# Screening crystals that contain cadmium for a target mean nearest-neighbour distance

Which of these 14 crystals that contain cadmium has a mean nearest-neighbour distance of 2.773 Å, within 0.040 Å? I calculated the mean nearest-neighbour distance one candidate at a time with PBEsol in GPAW.

The mean atomic mass is already known for each candidate:

```
candidate     structure  mean atomic mass (u)
La2Cd3Pt3          Amm2                   150
Cd8Se3S5           P3m1                    81
ZnCd2Te3           Imm2                   112
Zn3CdO4           P-43m                    47
LiCdAuSn          F-43m                   109
MgCd5S6            P3m1                    65
Na4MgCd            I422                    38
TiCd2SnO6            R3                    49
Cd2C       antifluorite                    79
Lu2CdS4          spinel                    84
RbYCdAs2         Cmc2_1                    87
CdSe        zinc blende                    96
Cd2HgTeS2          P3m1                   103
Zn3CdSe4          P-43m                    78
```

For crystals that contain cadmium, previous results show the mean nearest-neighbour distance is mostly larger where the mean atomic mass is higher. We use this to pick the next candidate.

Starting with Zn3CdO4, the calculated mean nearest-neighbour distance is 2.004 Å. The result is below the target, so the next candidate should have a higher mean atomic mass. ZnCd2Te3 has 112 u and comes out at 2.684 Å. Too low. Going to a higher mean atomic mass, I picked La2Cd3Pt3 (150 u), which gives 2.871 Å. Nothing found after three runs. The goal was 2.773 Å, and the results point to a mean atomic mass somewhere between 112 u and 150 u. No candidate left to try sits in that range. The nearest value came from ZnCd2Te3, with 2.684 Å.